Which biaxial strain in the (001) plane brings Y2Se3 (Pnma) to the target minimum direct gap?

Here we search for the biaxial strain in the (001) plane at which the minimum direct gap of Y2Se3 (Pnma) equals 1.22 eV to within 0.01 eV, using HSE06@PBE in GPAW. The geometries come from an earlier relaxation with rev-vdW-DF2. We can only run the calculation at -1, 0, +1 and +2 %.

We start at 0 %, which gives 1.16 eV. We are below the target but do not yet know which way to go, so we also run at -1 %. That gives 1.14 eV. The direction was wrong. A run on the other side at +1 % gives 1.19 eV. The linear estimate from the last two runs is about +2.2 %. The nearest setting we can use is +2 %, and it gives 1.22 eV. This meets the target of 1.22 eV within the tolerance, so no further runs are needed.